At which share of As replaced by Sb does the lattice parameter c of Al2Ga4As3P3 (Cm) come to 9.603 Å, within 0.020 Å? I answered this with PBE calculations in VASP. The available settings are 0, 33.3, 66.7 and 100 %. No runs are possible between or beyond these values.

The search began at 66.7 %, with a result of 9.717 Å. The result lies above the target, but one run says nothing about the direction, so I added a run at 0 %. That gave 9.472 Å.

The last two runs put the target at about 36 % on a straight line. At 33.3 %, the nearest available setting, I got 9.595 Å. Since this lies within the tolerance, no further runs were needed. The search took three runs in total.